# Selecting one of the films that contain nitrogen by its electron affinity

Among 8 films that contain nitrogen, we look for one with an electron affinity of 3.22 eV ± 0.08 eV. Candidates are calculated one by one with rev-vdW-DF2 in VASP. Before these calculations, the structures were relaxed with PBE.

From earlier calculations, the candidates have the following band gaps:

| candidate | crystal structure | film | band gap (eV) |
|---|---|---|---|
| Sc2AlN3(110) | I4/mmm | 11.0 Å | 0.701 |
| ScAlN2(110) | P4/mmm | 8.7 Å | 1.391 |
| CaHfPN(11-20) | R3m | 7.0 Å | 0.894 |
| ZnSiN2(11-20) | R-3m | 8.5 Å | 1.208 |
| LuN(001) | rock salt | 11.9 Å | 0.194 |
| InN(10-10) | wurtzite | 12.4 Å | 0.189 |
| Sc2InN3(001) | Immm | 19.4 Å | 0.463 |
| Ge3N4(0001) | P6_3/m | 7.8 Å | 0.625 |

The choice follows a trend from earlier results for films that contain nitrogen: where the band gap is larger, the electron affinity is mostly smaller. We begin with ScAlN2(110). Its electron affinity comes out as 2.54 eV. The result lies below the target. A crystal with a smaller band gap comes next, CaHfPN(11-20) (0.894 eV), and gives 3.17 eV. The result meets the target, so this crystal ends the search.